This section describes a search for the pressure that brings the density of TaAgP2 (R-3m) to 8.842 g/cm³, with a tolerance of 0.040 g/cm³. All runs use PBEsol in VASP. Calculations can be performed only at 0, 2.5, 5 and 10 GPa.

The search is started at 2.5 GPa, where 9.023 g/cm³ is found. So far the result is too high. It is known that pressure raises the density. The search is therefore moved to 0 GPa, and 8.816 g/cm³ is obtained. This result is accepted as within the tolerance, and the search is concluded.